Which of the crystals that contain titanium meets a target density of states near the Fermi level?

The aim is to identify, from 14 crystals that contain titanium, a crystal whose density of states near the Fermi level equals 0.364 states/eV per atom with a tolerance of 0.020 states/eV per atom. Candidates are calculated one after another with PBE in SIESTA 5.4.2.

For each candidate, the volume per atom is already available from earlier calculations and is reported below.

```
candidate	volume per atom (Å³)
Ti3Pd2PtGe3 (Amm2)	16.05
TiNbAl5Mo (P4/mmm)	16.06
TiRuBi2O6 (Pmm2)	13.15
ScTi6Ta (P-6m2)	18.15
HfTi3Si4 (Pmmm)	15.52
Ti4TaC5 (R-3m)	10.44
YTiSO2 (P4/mmm)	14.66
Ti3NbN4 (Cmmm)	9.98
TiAlPtW (P4mm)	15.59
TiNbCr2N2 (P4mm)	10.91
Ti4NbN5 (R-3m)	9.90
Ti3TaSi4 (Pmmm)	15.08
TiPtSiGe (Pmc2_1)	16.42
TiWN2 (P4/mmm)	10.00
```

In the case of crystals that contain titanium, earlier work shows that a larger volume per atom is largely associated with a higher density of states near the Fermi level, and the search is steered accordingly. The search starts with Ti4TaC5, yielding 0.226 states/eV per atom. With the value too low, a larger volume per atom is sought, and TiRuBi2O6 (13.15 Å³) is selected. It returns 0.372 states/eV per atom. This crystal therefore meets the criterion of 0.364 states/eV per atom, and the search concludes after two runs.